## Screening crystals of four elements for a set value of minimum direct gap

Which of 12 crystals of four elements has a minimum direct gap of 1.66 eV, within 0.09 eV? The minimum direct gap is calculated with PBE in VASP 6.6.1, one candidate at a time. For each candidate, the volume per atom is already available from previous calculations.

| candidate | structure | volume per atom (Å³) |
|---|---|---|
| LiAgBrCl | P4/mmm | 21.92 |
| Si2GeSnO8 | P3m1 | 20.92 |
| LaSc2BiO6 | P3m1 | 14.01 |
| HfTiPb2O6 | I4/m | 13.30 |
| ZnCd2Se2S | Cm | 26.34 |
| CsLiTa2O6 | Amm2 | 13.68 |
| K4Li2AsP | Amm2 | 30.12 |
| Zr2HfSiO8 | Cmm2 | 11.62 |
| ZrHfSi2O8 | I-4m2 | 11.07 |
| LaAgSO | P4/nmm | 18.98 |
| Al2GaInP4 | P-42m | 22.13 |
| KLaSn2O6 | Fm-3m | 13.78 |

In earlier results for crystals of four elements, the volume per atom and the minimum direct gap mostly move in opposite directions: a larger volume per atom comes with a smaller minimum direct gap. The search uses this.

For the first candidate, Zr2HfSiO8, the calculated minimum direct gap is 2.55 eV.

The value lies above the target. Next comes LaSc2BiO6, which has a larger volume per atom, namely 14.01 Å³, and gives 2.02 eV.

The result exceeds the target. The next candidate should have a larger volume per atom, and LaAgSO, at 18.98 Å³, is chosen. It yields 1.34 eV.

The search yields no result. By the rule of the search and the values obtained so far, the required volume per atom is between 14.01 Å³ and 18.98 Å³. The candidates not yet tried all fall outside this range. The closest value, 1.34 eV, belongs to LaAgSO.